Here we want to know what pressure brings the lattice parameter c of HfSnS4 (Cmmm) to 3.734 Å, within a tolerance of 0.001 Å. Each step is a calculation with PBEsol using SIESTA. You cannot pick any value you like here. Runs are possible at 0, 0.5, 1 and 1.5 GPa, and at no other settings.

The first calculation, at 0 GPa, gives 3.751 Å. So far the value is too high. Since pressure usually shortens the lattice parameters, the next setting should lie on the side this points to, so we try 1 GPa. It gives 3.740 Å.

From the last two runs, a linear estimate puts the target at roughly 1.55 GPa. We take 1.5 GPa, the nearest available setting, and obtain 3.734 Å. We are now within the tolerance, which ends the search after three runs.